Which biaxial strain in the (001) plane brings the mean nearest-neighbour distance of Hf2Ge (I4/mcm) to 2.774 Å within 0.002 Å? r2SCAN runs in the unnamed code decide it. The settings are limited to -2.4, -1.2, 0, +1.2 and +2.4 %.

The first setting, 0 %, gives 2.763 Å. Stretching a crystal usually moves its atoms apart. With the value too low, this points to +1.2 %, which gives 2.773 Å. That meets the target of 2.774 Å within tolerance after two runs. Search complete.